The pressure is varied until the volume per atom of TaAl3 (I4/mmm) equals 15.08 Å³ to within 0.08 Å³. Each run is a calculation with PBE in ABINIT. Calculations are available only at the following settings: 0, 4, 8 and 16 GPa.

At 0 GPa, the starting point, the calculation returns 15.92 Å³. With the value too high, the relation that pressure lowers the volume per atom determines the side on which to continue. The run at 8 GPa returns 15.08 Å³. As this lies within the tolerance, the search terminates here.